The aim was to find the share of Ge replaced by C at which SiGe (zinc blende) has a maximum zone-centre vibration frequency of 412.9 cm⁻¹, to within 20.0 cm⁻¹, using PBEsol calculations in VASP. The available runs are restricted to 0, 25, 50, 75 and 100 %, and intermediate settings were not computed.

A first calculation at 100 % yields 812.5 cm⁻¹. With the first run at an extreme setting giving too high a value, there was only one way to go, and 50 % was run next, giving 616.0 cm⁻¹. That step went the right way but not far enough, so we moved further to 25 %, which gives 569.1 cm⁻¹.

The change was in the right direction but too small, and the next run, at 0 %, goes further. It gives 406.7 cm⁻¹. This is within the tolerance, which ends the search after four runs. Between the runs, an interpolation places the exact value of 412.9 cm⁻¹ at roughly 1.0 %.